Identification of a crystal with the required density among crystals of three elements

The density is calculated with vdW-DF in SIESTA 5.4.2 for one candidate at a time, until one of 11 crystals of three elements gives 4.259 g/cm³ within 0.100 g/cm³.

Known values of the mean atomic mass for all candidates are as follows.

<table>
<tr><th>candidate</th><th>structure</th><th>mean atomic mass (u)</th></tr>
<tr><td>Mg4SiGe</td><td>P4/mmm</td><td>33</td></tr>
<tr><td>CaHfO3</td><td>cubic perovskite</td><td>53</td></tr>
<tr><td>TiTaW2</td><td>Pmmm</td><td>149</td></tr>
<tr><td>MgCdTe2</td><td>P3m1</td><td>98</td></tr>
<tr><td>Sr2AgO4</td><td>I4/mmm</td><td>50</td></tr>
<tr><td>Ge2N2O</td><td>Cmc2_1</td><td>38</td></tr>
<tr><td>LaAuSe2</td><td>Pnnm</td><td>123</td></tr>
<tr><td>NaI3O8</td><td>P-4</td><td>44</td></tr>
<tr><td>Cs2NiF6</td><td>Fm-3m</td><td>49</td></tr>
<tr><td>BaTiO3</td><td>P4mm</td><td>47</td></tr>
<tr><td>LiV2O4</td><td>spinel</td><td>25</td></tr>
</table>

The choice is guided by a trend seen in earlier results for crystals of three elements: the mean atomic mass and the density mostly rise together. A density of 5.189 g/cm³ is obtained for Sr2AgO4, the first candidate. Too high. A lower mean atomic mass is chosen next, that of Ge2N2O (38 u), which yields 4.332 g/cm³. This matches 4.259 g/cm³ within the tolerance, so the search is concluded with this crystal.